Which of the crystals of space group C2/c has the band gap we are after?

The task is to find which of 13 crystals of space group C2/c has a band gap of 4.2 eV, within 0.2 eV. We shall calculate the band gap with PBEsol in the unnamed code, taking one candidate after another. The mean atomic mass is already known for all the candidates. It is listed below.

```
candidate  mean atomic mass (u)
Mn5C2                     42.67
CaZnSi2O6                 25.76
MgH2SO5                   15.38
NaMgAlO3                  20.38
NiPt3                    160.98
CaCdSi2O6                 30.47
Co4B3                     38.31
Fe4B3                     36.54
Ag2Au                    137.57
CoCu3                     62.39
Sr2ScTaO6                 49.71
YScSi2O7                  27.46
Ta2O5                     63.13
```

A helpful pattern from earlier results on crystals of space group C2/c is that a higher mean atomic mass usually comes with a smaller band gap. We follow it when choosing. Our first calculation is for CaCdSi2O6, and it gives 3.5 eV. Too low. Following the rule of thumb, we move to a lower mean atomic mass and try MgH2SO5 (15.38 u), which gives 5.7 eV. The last two results define a straight line that reaches the target at a mean atomic mass of about 25.67 u. CaZnSi2O6, with 25.76 u, is the closest of the remaining crystals, and it gives 4.1 eV. That falls within the tolerance, so the search among the crystals is complete.